How I picked one of the crystals with the antifluorite structure for its density

To find which of 14 crystals with the antifluorite structure reaches a density of 4.746 g/cm³ (within 0.400 g/cm³), I ran MACE-MPA-0 in MACE on one candidate after another.

The mean atomic mass is already known for every candidate, as listed below.

```
candidate,mean atomic mass (u)
Al2Pt,83.0
Rh2Sb,109.2
Na2Se,41.7
Ir2B,131.8
Co2P,49.6
Na2S,26.0
Hf2Ni,138.6
Li2Se,31.0
Mg2Ge,40.4
Be2Sn,45.6
Rh2P,78.9
Hg2Sn,173.3
Na2Te,57.9
Na2O,20.7
```

Earlier results for crystals with the antifluorite structure suggest that the density is mostly higher when the mean atomic mass is higher. That guided my choice.

The first candidate is Mg2Ge, and its density comes out as 3.091 g/cm³. To bring the value up, Co2P is chosen for its higher mean atomic mass (49.6 u). Result: 7.259 g/cm³. Fitting a straight line to the last two results, the target should be at a mean atomic mass of roughly 44.1 u. The closest remaining candidate is Be2Sn (45.6 u), which gives 4.826 g/cm³. This crystal is the one I was searching for.